Finding the strain along [0001] under uniaxial stress that gives Sr3ZrTi2O9 (P-3m1) a chosen mean nearest-neighbour distance

What strain along [0001] under uniaxial stress gives Sr3ZrTi2O9 (P-3m1) a mean nearest-neighbour distance of 2.1201 Å, within 0.0020 Å? Rigid-ion Morse calculations in LAMMPS provide the answer. The choice is limited to -3, -1.5, 0, +1.5 and +3 %, since runs are possible only there.

The search starts at 0 %, which gives 2.1326 Å. The value so far is too high. Since stretching a crystal usually moves its atoms apart, the next setting is -3 %, which gives 2.1172 Å. The target lies between the results at -3 % and 0 %, so the next run is at -1.5 %, between them. It gives 2.1249 Å. Between -3 % and -1.5 % no further setting exists, although the target of 2.1201 Å falls between their results. Neither is close enough. -3 % comes closest, at 2.1172 Å, and a straight line through both results reaches the target at roughly -2.4 %.